For GaIn3Se3S (P3m1), we look for the biaxial strain in the (0001) plane giving a band gap of 0.37 eV, accepting results within 0.04 eV. The calculations use PBEsol+D3 in GPAW. Structural relaxation was carried out separately, using PBE+D3(BJ), before the properties were calculated. The workflow supports runs at the following settings only: -2.4, -1.2, 0, +1.2 and +2.4 %.

The search begins with a run at -1.2 %. The result is 0.62 eV. The result exceeds the target. To establish the direction, a further run is made at +1.2 %, returning 0.18 eV. A straight line through the last two runs reaches the target at about +0.2 %. The nearest available setting is 0 %, which gives 0.39 eV. That is within the tolerance of the target value, and no further runs are needed.

The table below lists every run described above, in the order in which it was carried out.

| strain (%) | band gap (eV) |
|---|---|
| -1.2 | 0.62 |
| 1.2 | 0.18 |
| 0 | 0.39 |